Below, the strain along [100] under uniaxial stress is varied for Si8Ge7C (Amm2) until its transverse strain lies within 0.05 % of 0.46 %. The calculations were done in GPAW with PBEsol. Keep in mind that runs exist for -2, -1, +1 and +2 % only.

We start at +1 %, which gives -0.25 %. We know that a crystal that is stretched in one direction usually shrinks across it. With the value too low, the next run uses -1 % and gives 0.24 %.

A straight line through the two latest points meets the target at roughly -1.9 %, so the next run is at the nearest available setting, -2 %. It yields 0.46 %. The result lies within the tolerance, and no further runs are needed.